The question here is at which pressure the mean nearest-neighbour distance of Co2CuBiO4 (C2/m) reaches 1.9228 Å, within 0.0030 Å. Calculations with r2SCAN in the unnamed code are used to answer it. Calculations are available only at the following settings: 0, 5, 10, 15 and 20 GPa.

At 5 GPa, the first run gives 1.9588 Å. With the result too high, we can rely on a simple physical fact: pressure usually brings the atoms closer together. The setting that this suggests next is 10 GPa, and it gives 1.9449 Å. A linear estimate from the last two points puts the target near 17.9 GPa, so we run at 20 GPa, the closest setting, and obtain 1.9213 Å. That is close enough to the target of 1.9228 Å, and the search stops.